I want to find, among 11 crystals that contain lithium, one with a band gap of 2.06 eV within 0.30 eV. Each candidate is calculated separately with AM05 in Elk. All structures were first relaxed with r2SCAN, and I used them as they were. I use the known mean atomic mass of the candidates, given in the following table.

```
candidate     structure  mean atomic mass (u)
LiInO2             R-3m                 38.44
Li2ClF           P4/mmm                 17.08
Li4Cl3F           Pm-3m                 19.14
LiInO2           P4/mmm                 38.44
Li2O       antifluorite                  9.96
SrLiO2           P4/mmm                 31.64
Li4ClF3           Pm-3m                 15.03
LiSiPb         P6_3/mmc                 80.74
LiF           rock salt                 12.97
LiPtSi     half-Heusler                 76.70
LiMg2Ge           F-43m                 32.05
```

In earlier results for crystals that contain lithium, the band gap is mostly smaller when the mean atomic mass is higher. This tells me which candidate to try.

1. I start with LiF, whose band gap comes out as 9.32 eV.
2. Too high. I move to a higher mean atomic mass and choose LiPtSi (76.70 u), which gives 0.00 eV.
3. To bring the value up I need a lower mean atomic mass, so I calculate LiInO2 (R-3m) (38.44 u) and find 2.01 eV.

This crystal meets the requirement, and the search ends.